**AlGaCd3SnO8 (Cm): band gap against biaxial strain in the (010) plane**

Which biaxial strain in the (010) plane brings the band gap of AlGaCd3SnO8 (Cm) to 0.70 eV, within 0.01 eV? PBE calculations in VASP 6.6.1 give the answer. Calculations can be done at -2, -1, 0, +1 and +2 % and at no other settings.

The first run, at 0 %, gives 0.64 eV.
That is too low, and one run does not show which way to go, so a second run follows at +2 %: 0.47 eV.
Drawing a straight line through the last two results puts the target near -0.7 %. The closest available setting is -1 %, which gives 0.70 eV.
The target, 0.70 eV, is reached within tolerance, so the search ends here after three runs.